**A crystal with the wanted formation energy among crystals of space group Cmcm**

Goal: find which of 14 crystals of space group Cmcm has a formation energy of -1.299 eV/atom, within 0.100 eV/atom. Candidates are calculated one at a time with PBE+U in VASP 6.6.1.

For guidance, the table gives the mean atomic mass of every candidate, already known.

```
candidate    mean atomic mass (u)
NiAgAsO4                       44
CsZrCoF7                       42
Na3Fe2O4                       27
Eu3WC7                         66
Rb2EuTa2O7                     66
GdFe6Ge6                       71
Li4NiAuO5                      33
Rb3VPtO4                       63
K2EuIn7                       103
Eu2AlIr4Si4                   110
Na3NiPdO4                      33
VNiO3F2                        28
GdFe6SiGe5                     68
ZrInNiF7                       40
```

Among crystals of space group Cmcm, a higher mean atomic mass has mostly gone with a higher formation energy in earlier results, and the choice follows this.

We start with GdFe6Ge6. Its formation energy comes out as -0.261 eV/atom. The result is above the target, so the next candidate has a lower mean atomic mass. NiAgAsO4, at 44 u, gives -1.266 eV/atom. This is the crystal that was looked for, and the search ends.